At which share of S replaced by Se does the refractive index of ZnS (zinc blende) reach 2.433, within 0.010? Calculations with PBE in VASP 6.6.1 are used to find out. Runs can be performed at 0, 25, 50 and 75 % and at no other settings.

A first calculation at 75 % yields 2.645. A value too high at the extreme setting leaves settings on one side only. Of these, 50 % comes next. Its result is 2.571. By a linear estimate from the two most recent runs, the target lies at about 3 %. At 0 %, the nearest available setting, the result is 2.434. With the target at 2.433, the result falls within the tolerance. The search therefore stops.

The table gives every run in order of execution.

```
share replaced (%)	long-wavelength refractive index
75	2.645
50	2.571
0	2.434
```